## Finding the biaxial strain in the (001) plane at which SiGeO4 (Cmmm) reaches a target volume per atom

Here the biaxial strain in the (001) plane is varied until the volume per atom of SiGeO4 (Cmmm) comes to 8.348 Å³, allowing 0.030 Å³ either way. Each run is a PET-OMAD-S+D3(BJ) calculation in UPET 0.3.1. Only the following settings can be run: -1.5, 0, +1.5 and +3 %.

The first calculation is at +1.5 % and yields 8.693 Å³. Here it helps to recall that stretching a crystal usually gives it more volume. The value is currently too high, so the next run uses 0 % and gives 8.507 Å³.

The linear estimate from the last two runs is about -1.3 %. The nearest setting I can use is -1.5 %, and it gives 8.330 Å³. That falls within the tolerance around the target, which ends the search.

Below is a summary of the runs discussed so far, listed in the order they were done.

```
strain (%)  volume per atom (Å³)
1.5                        8.693
0                          8.507
-1.5                       8.330
```